Finding the share of Si replaced by In that gives CoPtSi2 (Pmc2_1) a prescribed distance to the site's neighbours

For CoPtSi2 (Pmc2_1), the distance to the site's neighbours depends on the share of Si replaced by In. The aim is to find the setting that gives 2.6862 Å within a tolerance of 0.0040 Å, and PBE calculations in CP2K are used for this. Calculations can be carried out at the following settings only: 0, 6.25, 12.5 and 25 %.

First, the calculation is carried out at 0 %. The result is 2.5023 Å.

The value from the first run, made at a limiting setting, is too low. The search is thus confined to one side, and 6.25 % is tried next, giving 2.6588 Å.

The change was in the right direction but too small. A run at 25 %, further along, yields 2.6857 Å.

Since this lies within the tolerance, no further run is needed.